Adjusting the pressure to obtain a given minimum direct gap in AlAs (zinc blende)

The aim here is to find the pressure that gives AlAs (zinc blende) a minimum direct gap of 1.844 eV within 0.010 eV. All calculations were done with PBE in CP2K. Only 0, 0.5, 1, 1.5 and 2 GPa can be used as settings.

I started at 1 GPa, which gives 1.868 eV. The value is too high. Since one run alone does not indicate the direction, I tried 1.5 GPa next and obtained 1.922 eV.

The last step went in the wrong direction, so I moved to the other side, to 0.5 GPa. It gives 1.813 eV. No available setting meets the tolerance. The target of 1.844 eV lies between the results for 0.5 GPa and 1 GPa, which are neighbouring settings, but neither is close enough. The closer of the two is 1 GPa, with 1.868 eV. A straight line between the two results reaches the target at about 0.78 GPa.